# Tuning the lattice parameter a of Se (P3_221) by pressure

We searched for the pressure that brings the lattice parameter a of Se (P3_221) to 3.948 Å within 0.006 Å, calculating each setting with PBE+D3(BJ) in VASP. The available runs are restricted to 0, 0.5, 1 and 1.5 GPa, and intermediate settings were not computed.

The search began at 0 GPa, where the value is 4.060 Å. So far the result is too high. Because pressure usually shortens the lattice parameters, the search continued with 1 GPa and obtained 3.979 Å. From a straight line through the two latest points, the target should lie at about 1.38 GPa. The closest setting, 1.5 GPa, gives 3.948 Å. This lies within the tolerance around the target of 3.948 Å, so the search ends after three runs.